The biaxial strain in the (001) plane at which V3Sn (Pm-3n) attains a density of 7.28 g/cm³, within 0.01 g/cm³, is sought through calculations with PBE in VASP. Results are available solely for 0, +0.5, +1 and +1.5 %.

Initially, at 0 %, the value is 7.38 g/cm³.

It is known that stretching a crystal usually lowers its density. As the value obtained so far is too high, +0.5 % is chosen next and yields 7.35 g/cm³.

By a straight line through the two latest runs, the target lies at about +1.67 %, so +1.5 % is next, giving 7.28 g/cm³.

As this lies within the tolerance, no further runs are needed. The search took three runs.